Strain along [010] under uniaxial stress as a control on the band gap of LaInO3 (Pnma)

The task was to find the strain along [010] under uniaxial stress that brought the band gap of LaInO3 (Pnma) to 4.04 eV, within 0.01 eV. Calculations were done with HSE06@PBE in GPAW 26.7.0. All structures had first been relaxed with PBE. The search was limited to the settings for which runs were possible, namely -1.5, 0, +0.75 and +1.5 %.

Starting at +0.75 %, we obtained 4.01 eV. The value was below the target, and the direction was not yet known, so we tried +1.5 % next. This gave 3.99 eV. A straight line through the last two runs reached the target at about −0.38 %. The nearest available setting was 0 %, which gave 4.04 eV. That result lay close enough to the target of 4.04 eV, so no further runs were made.